### Searching over the biaxial strain in the (001) plane for a wanted maximum atomic spin moment of Fe4Ni (Fmmm)

The task is to find the biaxial strain in the (001) plane at which Fe4Ni (Fmmm) has a maximum atomic spin moment of 2.359 μB. A deviation of 0.007 μB is allowed. Each run uses PBEsol in VASP. The calculations can be done only at -2, -1, 0, +1 and +2 %.

A first run at +2 % gives 2.401 μB. The first run sits at one end of the available settings. Its value is too high. Settings on one side remain to be tried. Next comes 0 %, with a result of 2.325 μB. Draw a straight line through the last two results. It meets the target near +0.9 %. The closest setting we can use is +1 %, which gives 2.360 μB. This value is close enough to the target. No further runs are needed.

All runs just described are gathered in the table below. Read it from top to bottom to follow the order of the work.

| strain (%) | max. spin moment of an atom (μB) |
|---|---|
| 2 | 2.401 |
| 0 | 2.325 |
| 1 | 2.360 |